## Searching among films with (110) faces for a chosen electron affinity

Using GPAW 26.7.0 with PBE, we calculate the electron affinity of 8 films with (110) faces one at a time, until one reaches 3.95 eV within 0.07 eV. The crystal structures were not relaxed with the same method. That step had already been done with PBEsol. The table below summarizes the band gap of each candidate, taken from earlier calculations.

```
candidate      crystal structure    film  band gap (eV)
TiS2(110)                  I-42d   5.7 Å            1.0
HfSnS4(110)                 Imma   5.1 Å            1.1
ZnTe(110)            zinc blende  19.3 Å            1.7
LiF(110)               rock salt   9.9 Å            6.1
GaP(110)             zinc blende   3.8 Å            1.9
Cs2HfCl6(110)              Fm-3m  10.9 Å            4.1
NaAgCl2(110)              P4/mmm  11.0 Å            1.5
GaPO4(110)                C222_1   9.9 Å            4.0
```

For films with (110) faces, earlier results suggest a simple trend: the band gap and the electron affinity tend to move in opposite directions, so a larger band gap mostly means a smaller electron affinity. We let this trend guide the search. We begin with TiS2(110), which gives 5.39 eV. The result is above the target. We therefore choose a candidate with a larger band gap, namely GaPO4(110) at 4.0 eV, and obtain 3.95 eV. That matches the target of 3.95 eV, so this is the crystal we wanted, and the search is complete after two runs.